Using PBE in VASP 6.6.1, I search for the biaxial strain in the (111) plane that gives NaF (rock salt) a static permittivity of 5.26, with a tolerance of 0.04. Only the following settings can be used for a run: -2, -1, 0, +1 and +2 %.

At 0 %, the first calculation yields 5.43. That is too high, and one run does not tell me which way to go, so I make a second run at +1 %. It gives 5.65. From the last two runs, a linear estimate gives roughly -0.8 %. I use -1 %, as close as the settings allow, and get 5.24. The value is within the tolerance, which completes the search in three runs.